I looked for a mean nearest-neighbour distance of 2.3762 Å, within 0.0300 Å, among 13 crystals of space group Pm. Each candidate was calculated in turn, using LDA in VASP 6.6.1.

Each candidate's mean atomic mass was already available:

<table>
<tr><th>candidate</th><th>mean atomic mass (u)</th></tr>
<tr><td>BaZr2PbO6</td><td>62.30</td></tr>
<tr><td>Zn5CdHg2S8</td><td>68.56</td></tr>
<tr><td>Pt4Si3Ge</td><td>117.15</td></tr>
<tr><td>Mg3Cu5O8</td><td>32.41</td></tr>
<tr><td>Ni2PdPtGe4</td><td>88.68</td></tr>
<tr><td>TiNi2PdGe4</td><td>70.27</td></tr>
<tr><td>SiGePb2O8</td><td>53.59</td></tr>
<tr><td>Al2InBAs4</td><td>59.91</td></tr>
<tr><td>Ta3VO10</td><td>53.84</td></tr>
<tr><td>Ga4Se3S</td><td>68.48</td></tr>
<tr><td>Mg3Cd4HgSe8</td><td>84.68</td></tr>
<tr><td>NiPdSiGe</td><td>66.46</td></tr>
<tr><td>In4Se3S</td><td>91.03</td></tr>
</table>

The choice follows a trend seen for crystals of space group Pm: where the mean atomic mass is higher, the mean nearest-neighbour distance is mostly larger too.

1. Al2InBAs4 came first, with a result of 2.2834 Å.
2. That is too low, so I picked a crystal with a higher mean atomic mass: Ga4Se3S, at 68.48 u. It gave 2.3885 Å.

This one fits, so I stopped here.